**Selecting from crystals of space group P2 a crystal of given maximum atomic spin moment**

Among 15 crystals of space group P2, we seek one whose maximum atomic spin moment is 2.44 μB within 0.10 μB, calculating candidates one by one with PBE in VASP.

From earlier work, the volume per atom is available for each of the candidates, and is collected in the following table.

| candidate | volume per atom (Å³) |
|---|---|
| MgCuW2O8 | 11.28 |
| HfTi2VSe8 | 24.63 |
| Co2WMoO8 | 10.97 |
| VMoSi4 | 13.18 |
| FeCoW2O8 | 11.17 |
| TiVO4 | 19.51 |
| Co2WTeO8 | 11.20 |
| NiPt | 13.49 |
| TaVSi4 | 13.80 |
| Li2MnFeO4 | 9.08 |
| NbVSi4 | 13.86 |
| Co2ReWO8 | 10.90 |
| CrCo2WO8 | 9.62 |
| HfTiVMoO8 | 12.48 |
| HfTi2VO8 | 12.19 |

Earlier results for crystals of space group P2 show that those with a larger volume per atom mostly have a smaller maximum atomic spin moment, and this guides the choice of candidate.

The calculation for TiVO4, the first candidate, yields 0.93 μB.

To raise the result, a candidate with a smaller volume per atom is needed, and NbVSi4 (13.86 Å³) is calculated next, giving 0.00 μB.

Against expectation, NbVSi4 lies further from the target than before, which shows that the volume per atom alone does not decide the outcome. We proceed with the search. Being too low, the result points towards a smaller volume per atom. The choice falls on Li2MnFeO4 (9.08 Å³), which gives 3.71 μB.

A linear estimate places the target at a volume per atom of about 10.72 Å³, and the remaining candidate nearest to it is Co2ReWO8, whose volume per atom is 10.90 Å³. Its result is 2.39 μB.

At 2.39 μB, the result for Co2ReWO8 meets the target, and the search is complete after four runs.